### Search among crystals that contain lead for a wanted longitudinal speed of sound

Calculations with PET-OMat-S in UPET 0.3.1 were run one candidate at a time to find which of 10 crystals that contain lead had a longitudinal speed of sound of 2.597 km/s, within 0.100 km/s. Before the search, the mean atomic mass of every candidate was already known. The values are listed here.

```json
[
  {"candidate": "CdPbSeS (Cm)", "mean atomic mass (u)": 107.66},
  {"candidate": "CoWPb2O6 (Fm-3m)", "mean atomic mass (u)": 75.32},
  {"candidate": "Al2SnPbO6 (Fm-3m)", "mean atomic mass (u)": 47.59},
  {"candidate": "Si4Pb (R3m)", "mean atomic mass (u)": 63.91},
  {"candidate": "HgPb2Te3 (Imm2)", "mean atomic mass (u)": 166.30},
  {"candidate": "La5Pb3Br (P6_3/mcm)", "mean atomic mass (u)": 155.12},
  {"candidate": "Si10GePb (Cm)", "mean atomic mass (u)": 46.72},
  {"candidate": "Mn6GePb (P4/mmm)", "mean atomic mass (u)": 76.18},
  {"candidate": "CaTi2PbO6 (Pmm2)", "mean atomic mass (u)": 43.90},
  {"candidate": "Ge3Pb (P-4m2)", "mean atomic mass (u)": 106.27}
]
```

Among crystals that contain lead, earlier results indicated that the longitudinal speed of sound was mostly lower where the mean atomic mass was higher. The search was guided by this.

CoWPb2O6 was taken first, and its longitudinal speed of sound came out at 4.624 km/s. Since the value was too high, the next candidate had a higher mean atomic mass. This was La5Pb3Br, with a mean atomic mass of 155.12 u, and it gave 3.200 km/s. That was too high, so a crystal with a higher mean atomic mass came next: HgPb2Te3, whose mean atomic mass was 166.30 u. It gave 2.017 km/s. At this point the search was ended. The results gathered over three runs and the rule behind the search indicated a mean atomic mass between 155.12 u and 166.30 u for the wanted crystal, but no candidate that had not yet been tried lay there. The closest value recorded was 2.017 km/s, found for HgPb2Te3.